To find which of 11 crystals that contain molybdenum reached a minimum direct gap of 0.97 eV, within 0.03 eV, candidates were calculated singly with rSCAN in GPAW 26.7.0. The calculations started from structures that had already been relaxed with PBE+D3(BJ).

The table gives the mean atomic mass of each candidate, known in advance.

| candidate | structure | mean atomic mass (u) |
|---|---|---|
| WMoSe4 | P-3m1 | 99.3 |
| MoSeS | P-3m1 | 69.0 |
| MoSeS | R3m | 69.0 |
| W3MoSe5S3 | P3m1 | 94.9 |
| MoSe2 | P6_3/mmc | 84.6 |
| WMoTeSe3 | P3m1 | 107.4 |
| MoS2 | P6_3/mmc | 53.4 |
| WMoSe4 | P-6m2 | 99.3 |
| Mo2TeSe3 | P-3m1 | 92.7 |
| MoTeSe | Pm | 100.8 |
| Mo2TeSe2S | P3m1 | 84.9 |

The choice of candidates drew on a pattern seen earlier in crystals that contain molybdenum: where the mean atomic mass was higher, the minimum direct gap was mostly smaller.

First came MoSe2, and its minimum direct gap turned out to be 1.53 eV. That was too high, so the next candidate had a higher mean atomic mass: WMoTeSe3, with 107.4 u. It gave 0.98 eV. This crystal met the target, and the search ended there.